Among 10 crystals that contain aluminium, one with a volume per atom of 21.27 Å³ within 0.70 Å³ is sought. PBEsol calculations in VASP 6.6.1, one candidate at a time. Already known mean atomic mass per candidate:

| candidate | structure | mean atomic mass (u) |
|---|---|---|
| Al3Cu4Ru3 | Pm | 63.8 |
| Zr10AlGaSb6 | P-31m | 96.6 |
| Al2B2SbP3 | Cm | 36.3 |
| Al2Te3 | Cc | 87.4 |
| Al2BiSb | P-4m2 | 96.2 |
| Al2GaSb3 | Cc | 81.5 |
| AlInCu2S4 | I-4 | 49.6 |
| AlIn3B2Sb3P3 | P31m | 70.9 |
| Al3Sb2N | I-4m2 | 56.4 |
| MnAl5Co2Ni2 | P4/mmm | 42.5 |

Among crystals that contain aluminium, those with a higher mean atomic mass have mostly had a larger volume per atom in earlier results, which guides the search.

1. First candidate: AlInCu2S4, 19.37 Å³.
2. Since the target is undershot, the next candidate is Al3Sb2N, whose mean atomic mass is higher at 56.4 u, and it returns 20.88 Å³.

Close enough to 21.27 Å³, so this is the crystal sought.